### Which biaxial strain in the (010) plane gives AlIn2SbAs2 (Imm2) the required strain normal to the plane

The task is to find the biaxial strain in the (010) plane at which the strain normal to the plane of AlIn2SbAs2 (Imm2) reaches -0.7 %, within 0.2 %. PBE calculations in CP2K provide the answer. We can run calculations only at -2.4, -1.2, +1.2 and +2.4 %.

The search begins at +2.4 %, which gives -1.4 %.

The current result is too low, and a crystal that is stretched in a plane usually gets thinner across it. The search therefore tries -1.2 % next and obtains 0.8 %.

The straight line through the two latest runs hits the target at about +1.3 %. We take +1.2 %, the nearest setting, and obtain -0.7 %.

The result lies within the tolerance, which ends the search after three runs.